At what biaxial strain in the (11-20) plane does the band gap of CdSnO3 (R-3) reach 0.87 eV, to within 0.01 eV? We answer this with PBEsol calculations in ABINIT 10.8.3. Calculations are available only at 0, +1.5, +3 and +4.5 %, so the answer has to be one of these settings.

We begin at 0 % and obtain 1.03 eV.

The first run used a setting at the end of the available range, and its result was too high. Only settings on one side therefore remain, and the next to try is +1.5 %, which gives 0.96 eV.

The linear estimate from the last two runs is about +3.4 %. The nearest setting we can use is +3 %, giving 0.87 eV.

That is close enough to 0.87 eV, and the search stops after three runs.